The task is to find the share of Si replaced by Ge at which Si2N2O (Cmc2_1) has a lattice parameter a of 9.4278 Å, within 0.0200 Å. The calculations use MACE-MPA-0 in MACE. The available settings are limited to 0, 25, 50, 75 and 100 %.

At 0 %, the first calculation gives 8.9724 Å. The first run used a setting at one end of the range. Its value was too low. Only settings on one side remain. The next run uses 50 %. It gives 9.2282 Å.

A linear estimate from the last two runs puts the target at about 89 %. The closest setting on offer is 100 %. It gives 9.4216 Å. This is within the tolerance. The search ends.

The runs, in the order in which they were made, are as follows.

```
share replaced (%)   a (Å)
0                   8.9724
50                  9.2282
100                 9.4216
```